Which biaxial strain in the (0001) plane gives Si3Ge (R3m) the wanted volume per atom

Target: a volume per atom of 20.8 Å³ for Si3Ge (R3m), within 0.1 Å³. The biaxial strain in the (0001) plane is varied. Runs use PET-OMat-S in UPET 0.3.1. Runs are available only at -2, -1, 0, +1 and +2 %.

First run: 0 %, giving 21.1 Å³. So far the value is too high. The search moves to −2 % because stretching a crystal usually gives it more volume. Result: 20.5 Å³. A linear estimate from the last two runs puts the target at about −1.0 %. The next run is at −1 %, the nearest setting. Result: 20.8 Å³. This is within the tolerance. The search ends.